Which of the crystals that contain gallium has the wanted volume per atom

Question: which of 15 crystals that contain gallium has a volume per atom of 28.45 Å³, within 0.80 Å³? We calculate the volume per atom with MACE-MPA-0 in MACE, one candidate at a time.

For each candidate we already have the mean atomic mass:

```
candidate	structure	mean atomic mass (u)
Al2GaIn4BSb8	Cm	98.0
Ga3AlN4	P3m1	36.5
Ga4Sb3As	Amm2	89.9
GaBiO4	P3_121	57.1
NbGaO4	P2_1/c	37.8
AlGa2InSb4	P3m1	96.0
ScGaCu2O4	R-3m	38.2
Ta3NbGa4O16	I-42m	48.8
GaMo4S8	F-43m	54.6
LiGaO2	Pna2_1	27.2
Ta3Nb3Ga4	Amm2	110.0
Ga2AgAuO4	P-6m2	63.5
GaTl3S4	I422	101.4
YSc2Ga3N6	Pm	39.3
Zn6Al3GaO12	Cm	33.4
```

Earlier results on crystals that contain gallium link the two properties. Where the mean atomic mass is higher, the volume per atom is mostly larger as well, and this guides which candidate to try.

The first crystal calculated is GaMo4S8. Result: 18.29 Å³. Too low. So next a crystal with a higher mean atomic mass: Ga4Sb3As, whose mean atomic mass is 89.9 u. It gives 28.34 Å³. This is the crystal that was sought, with a value matching 28.45 Å³.